### Search among crystals that contain zinc for a given minimum direct gap

Which of 11 crystals that contain zinc has a minimum direct gap of 1.997 eV, within 0.100 eV? Candidates are calculated one at a time with PBEsol in SIESTA. The structures were relaxed beforehand with HSE06. Candidates and their known mean atomic mass:

| candidate | mean atomic mass (u) |
|---|---|
| LaZnPO (P4/nmm) | 63 |
| SrZn2P2 (P-3m1) | 56 |
| MgZnSe2 (I-42d) | 62 |
| MgZn2CdS4 (I-42m) | 49 |
| TiZnO3 (R-3) | 32 |
| Zn4CdSe3S2 (R3m) | 67 |
| ZnTe (P6_422) | 96 |
| ZnSiN2 (Pna2_1) | 30 |
| ZnAg2SiTe4 (I-4) | 102 |
| Zn3Hg2Se5 (Imm2) | 99 |
| ZnCN2 (I-42d) | 26 |

Among crystals that contain zinc, earlier results show that a higher mean atomic mass mostly goes with a smaller minimum direct gap. This guides the choice of candidates.

ZnSiN2 comes first and gives 3.929 eV. Too high. A candidate with a higher mean atomic mass is next, Zn4CdSe3S2 (67 u), which gives 1.310 eV. A straight line through the last two results puts the target at a mean atomic mass of about 57 u. Of the remaining candidates, SrZn2P2 comes nearest (56 u) and gives 0.967 eV. Against the rule of thumb, SrZn2P2 moved the result away from the target. Mean atomic mass alone does not decide, and the search goes on. Since the value is too low, the next candidate is TiZnO3, whose mean atomic mass is lower (32 u). Result: 3.224 eV. The linear estimate from the last two results is a mean atomic mass of about 45 u. The closest candidate left is MgZn2CdS4, at 49 u, which gives 2.096 eV. This is the crystal being looked for. The search ends after five runs.